### Finding the thickness of a film with (111) faces at which CdF2 (fluorite) reaches a given electron affinity

Our task is to locate the thickness of a film with (111) faces that brings the electron affinity of CdF2 (fluorite) to 4.924 eV, within 0.005 eV, by means of HSE06@PBE calculations in GPAW. The structures on which these results rest had been relaxed with PBE beforehand. The admissible settings for a run are 9.5, 12.7, 15.8 and 19 Å. No other values can be treated.

We begin at 12.7 Å, which yields 4.898 eV.

The result lies below the target. To learn in which direction to move, we make a second run at 19 Å and obtain 4.942 eV.

The runs at 12.7 Å and 19 Å bracket the target. A calculation at 15.8 Å, between these two, gives 4.925 eV.

This lies within the tolerance of the target, and the search ends here after three runs.